We seek, among 10 crystals of space group F-43m, one with a formation energy of -2.6959 eV/atom (tolerance 0.1000 eV/atom). Candidates are calculated one by one with SevenNet-0 in SevenNet.

For reference, earlier calculations provide the mean nearest-neighbour distance of every candidate:

```
candidate   mean nearest-neighbour distance (Å)
TaNbMo4                                   2.791
KLaTiNbO6                                 2.154
LiCoIrSi                                  2.467
HfVMnOs                                   2.687
TiNbFe4                                   2.524
FeCoNi2                                   2.425
MgGa2N2F2                                 1.975
Cu2AgSn                                   2.766
TiAl2Ru                                   2.675
CsLaTiNbO6                                2.194
```

Among crystals of space group F-43m, a larger mean nearest-neighbour distance has mostly gone with a higher formation energy in earlier results, and we use this to choose.

1. The first candidate is KLaTiNbO6. Its formation energy comes out at -2.8598 eV/atom.
2. The result is too low, so a crystal with a larger mean nearest-neighbour distance comes next: CsLaTiNbO6, with a mean nearest-neighbour distance of 2.194 Å. It gives -2.7052 eV/atom.

This is the crystal we were looking for, so the search ends here.